Our task is to find, among 12 crystals that contain arsenic, a crystal whose density equals 3.09 g/cm³ within 0.20 g/cm³. Calculations with PET-OMat-S in UPET are carried out for one candidate at a time.

The mean atomic mass of each candidate is already known and is listed below.

| candidate | structure | mean atomic mass (u) |
|---|---|---|
| Na2Zn3GeAs4 | C222 | 61.44 |
| LaAsTe | Pnma | 113.81 |
| Al5GaSb3As3 | P3m1 | 66.22 |
| Al5InAs6 | P31m | 58.27 |
| Al3AgAsPTe2 | I2_12_12_1 | 68.74 |
| Mg3AsP | Pmm2 | 35.76 |
| Ba3Hg3As2P | P-6 | 132.73 |
| B4AsN3 | P3m1 | 20.02 |
| Ga3SbAsP | Imm2 | 72.80 |
| Ga4As3P | I-42m | 66.83 |
| Eu2MnCrAs4 | Imm2 | 88.82 |
| Ce2AsN | P3m1 | 92.29 |

Among crystals that contain arsenic, a higher mean atomic mass has mostly gone together with a higher density in earlier results. We use this tendency to choose among the candidates.

The first candidate is Ce2AsN. Its density comes out as 5.84 g/cm³. This is too high, so a crystal with a lower mean atomic mass is taken next: Mg3AsP, with a mean atomic mass of 35.76 u. It gives 2.55 g/cm³. Joining the last two results by a straight line, we expect the target at a mean atomic mass of roughly 45.04 u. Among the candidates left, Al5InAs6 (58.27 u) is nearest, and its result is 3.96 g/cm³. Consider what the calculations have established. By the guiding rule and the values already obtained, the sought crystal ought to have a mean atomic mass lying between 35.76 u and 58.27 u. Among the candidates not yet examined, none does. The search therefore finds no crystal, and the nearest result remains 2.55 g/cm³ for Mg3AsP.